**Choosing among crystals that contain bromine by their formation energies**

The task is to find, among 13 crystals that contain bromine, one whose formation energy is -1.993 eV/atom to within 0.070 eV/atom. Each candidate is calculated separately with PBE in CP2K 2026.2. We begin from earlier calculations, which give the following mean nearest-neighbour distance for the candidates.

<table>
<tr><th>candidate</th><th>mean nearest-neighbour distance (Å)</th></tr>
<tr><td>Nb3As3IBr2 (Cm)</td><td>2.6069</td></tr>
<tr><td>Cs2AlCuBr6 (P4/mmm)</td><td>2.8168</td></tr>
<tr><td>Cs2PdBr4 (P4/mmm)</td><td>2.8674</td></tr>
<tr><td>SrIBr (P4/nmm)</td><td>3.3491</td></tr>
<tr><td>KSn2AsBr2 (P-6m2)</td><td>3.1413</td></tr>
<tr><td>Li5BrCl4 (R-3m)</td><td>2.6109</td></tr>
<tr><td>Tl3BrCl2 (P-6m2)</td><td>3.2947</td></tr>
<tr><td>Cs2Pb2Br3Cl3 (P-4m2)</td><td>3.1703</td></tr>
<tr><td>Cs2BrCl (R-3m)</td><td>3.6092</td></tr>
<tr><td>Cs2SeBr6 (Fm-3m)</td><td>2.9197</td></tr>
<tr><td>Cs4CaSn2PbBr12 (I4/mmm)</td><td>3.1754</td></tr>
<tr><td>Rb2Sn2H5Br (P4/mmm)</td><td>2.4633</td></tr>
<tr><td>Cs2SnPbBr6 (P4/mmm)</td><td>3.2267</td></tr>
</table>

Earlier results for crystals that contain bromine show that those with a larger mean nearest-neighbour distance mostly have a lower formation energy. This guides the choice.

The search starts with Cs2AlCuBr6, which gives -1.264 eV/atom. Since the value is too high, we choose Cs2SnPbBr6, whose mean nearest-neighbour distance is larger, at 3.2267 Å. Its result is -1.383 eV/atom. Too high. A larger mean nearest-neighbour distance should help, so the next candidate is Cs2BrCl, with a mean nearest-neighbour distance of 3.6092 Å. It gives -2.015 eV/atom. The search is therefore complete after three runs, and this crystal is the answer.